Finding the thickness of a film with (001) faces that gives TiO2 (Pnma) the ionisation energy we want

We run SIESTA with WC on TiO2 (Pnma) and change the thickness of a film with (001) faces until the ionisation energy lands on 6.02 eV, within 0.01 eV. The geometry comes from another method: we relax each crystal structure with PBE before computing anything else. Here the calculations cover 4.5, 9.1, 13.6 and 18.1 Å and no other settings.

We begin with 18.1 Å, which gives 6.27 eV. Starting at an end of the range, we get a value that is too high. That leaves one direction to search in. 9.1 Å comes next and gives 6.25 eV. Good direction, too short a step. We go further, to 4.5 Å, and get 6.02 eV. We are within the tolerance now, so we can stop. In total it takes three runs.